## Search over the strain along [0001] under uniaxial stress for a target minimum direct gap of Si3N4 (P6_3/m)

At which strain along [0001] under uniaxial stress does the minimum direct gap of Si3N4 (P6_3/m) come to 4.21 eV, within 0.02 eV? This is determined with PBE in VASP 6.6.1. Calculations are available for 0, +0.8, +1.6 and +2.4 % only.

At 0 %, the first run yields 4.45 eV.

A value that is too high was obtained in the first run, which used the extreme setting. Only one side is therefore left, and +0.8 % is run next, giving 4.33 eV.

A linear estimate from the last two runs places the target at about +1.60 %, so the nearest available setting, +1.6 %, is used. It gives 4.21 eV.

With this, the tolerance is satisfied. In total, three runs were made.